# Setting the lattice parameter a of RuMoN2 (P3m1) through the pressure

Here is the question. At which pressure does the lattice parameter a of RuMoN2 (P3m1) reach 2.795 Å, within 0.003 Å? We answer it with PBEsol calculations in the unnamed code. Nothing between the listed points is computed. The available settings are 0, 5, 10, 15 and 20 GPa.

First try: 0 GPa. That gives 2.864 Å. The value came out too high. What we know is that pressure usually shortens the lattice parameters. So 5 GPa is the sensible next step. It gives 2.844 Å. Draw a straight line through the last two runs. It hits the target at about 17.2 GPa. The nearest setting we can use is 15 GPa, and it gives 2.811 Å. From a straight line through the last two runs, the target sits at roughly 19.8 GPa. Running at 20 GPa, the closest option, gives 2.796 Å. That is close enough to the target. The search took four runs.